## Strain along [11-20] under uniaxial stress needed for the target volume per atom of MgAl2C2 (P-3m1)

Using PBE in VASP, we search for the strain along [11-20] under uniaxial stress at which the volume per atom of MgAl2C2 (P-3m1) equals 11.519 Å³ within 0.009 Å³. At present, runs can be done only at -1, 0, +1 and +2 %.

We start at 0 % and obtain 11.577 Å³. So far the result is too high, and stretching a crystal usually gives it more volume. The search therefore moves to -1 %, giving 11.522 Å³. That lies within tolerance of the target of 11.519 Å³. The search ends after two runs.